## Strain normal to the plane of Nb3Sb (Pm-3n) as a function of biaxial strain in the (111) plane

The strain normal to the plane of Nb3Sb (Pm-3n) was to be brought to 0.9 %, within 0.2 %, by choice of the biaxial strain in the (111) plane. The runs used PBEsol in the unnamed plane-wave code. Only the settings -2, -1, +1 and +2 % were available for the runs.

The run at +2 % came first and gave -1.8 %. The next setting, -1 %, was chosen on the side indicated by the fact that a crystal that is stretched in a plane usually gets thinner across it, as the value so far was too low. It gave 1.0 %. The value lay within the tolerance, which ended the search.